The aim was to find the biaxial strain in the (0001) plane for which In6PN5 (P3m1) has a density of 6.349 g/cm³, to a tolerance of 0.010 g/cm³. Calculations were carried out with PET-OMAD-S in UPET 0.3.1. Runs are available at -1.6, -0.8, 0, +0.8 and +1.6 % and at no other settings.

At 0 %, the initial run gave a value of 6.467 g/cm³. The current result was too high, and given that stretching a crystal usually lowers its density, the appropriate next setting was +1.6 %. This run returned 6.342 g/cm³. With this value inside the tolerance, the search was concluded. Interpolating between the runs, exactly 6.349 g/cm³ would be reached at about +1.510 %.